Selection of crystals of space group P4/mmm by density of states near the Fermi level

This memo describes a search among 11 crystals of space group P4/mmm for one with a density of states near the Fermi level of 0.67 states/eV per atom, within 0.02 states/eV per atom. Candidates are calculated one by one with optB88-vdW in SIESTA 5.4.2. The crystal structures used here had previously been relaxed with r2SCAN.

The table below lists the known mean atomic mass for each candidate.

\begin{tabular}{lr}
\hline
candidate & mean atomic mass (u) \\
\hline
Ti5Ru4W & 82.7 \\
GaAuRe2 & 159.8 \\
GaAgRe2 & 137.5 \\
LaGa5Co & 78.1 \\
SrNb2PbO6 & 57.7 \\
BaAl2SnO6 & 40.6 \\
Y2TiAlO6 & 34.9 \\
BaGa2SnO6 & 49.1 \\
LuGa5Co & 83.2 \\
Ta3WMo2 & 153.1 \\
GaCuRe2 & 126.4 \\
\hline
\end{tabular}

The selection relies on a trend seen in earlier results for crystals of space group P4/mmm: those with a higher mean atomic mass mostly have a higher density of states near the Fermi level.

For LaGa5Co, the first candidate, the calculated density of states near the Fermi level is 0.37 states/eV per atom. The result lies below the target, so Ta3WMo2 is taken next because of its higher mean atomic mass of 153.1 u. It gives 0.67 states/eV per atom. The crystal sought has thus been found after two runs.